Task: find the pressure at which the lattice parameter a of Ge (diamond) reaches 5.602 Å, within 0.006 Å. Calculations with MS2 in GPAW answer this. Runs are possible only at 0, 1.5, 3, 4.5 and 6 GPa.

A first calculation at 0 GPa yields 5.675 Å.

The current value is too high, and pressure usually shortens the lattice parameters. The search therefore moves to 3 GPa. The result there is 5.605 Å.

The result lies within the tolerance, and no further runs are needed.